Finding the right work function among films with (010) faces

The task: among 8 films with (010) faces, find one whose work function is 5.85 eV, within 0.04 eV. We run PBEsol in GPAW 26.7.0 for one crystal at a time. Earlier calculations give the mean nearest-neighbour distance of each candidate. Here they are.

```
candidate,crystal structure,film,mean nearest-neighbour distance (Å)
VWSi4(010),Cmmm,15.6 Å,2.533
CoNiSiGe(010),Pmn2_1,10.5 Å,2.300
NiCu2(010),Immm,8.8 Å,2.463
AgAu(010),Pmmn,10.1 Å,2.846
FeB4(010),Pnnm,7.9 Å,1.741
AgAu2Sn(010),Cmcm,10.2 Å,2.884
HfTiNb2C4(010),C2/m,6.3 Å,2.087
Ca2In(010),Pnma,8.0 Å,3.193
```

Among films with (010) faces, a larger mean nearest-neighbour distance mostly goes with a smaller work function, according to earlier results. That helps us pick the next candidate. We start with NiCu2(010). The result is 4.88 eV. The result is too low. We move to a smaller mean nearest-neighbour distance and take FeB4(010) (1.741 Å). It gives 5.83 eV. That is close enough to 5.85 eV. This crystal is the one we wanted.